Finding the biaxial strain in the (0001) plane that gives LiAlSn2O6 (R3) a chosen band gap

At which biaxial strain in the (0001) plane does the band gap of LiAlSn2O6 (R3) reach 2.14 eV, within 0.02 eV? Calculations with PBEsol in VASP answer this. For this question the available settings are -1.2, 0, +1.2 and +2.4 %, and the answer must be drawn from among them.

The first run, at 0 %, gives 2.49 eV. That lies above the target, but from one point we cannot yet tell the direction. A second run at −1.2 % gives 2.63 eV. Drawing a straight line through the last two results, we expect the target at about +3.0 %. The closest setting we can use is +2.4 %. It gives 2.15 eV. This is close enough to the target, and no further run is needed.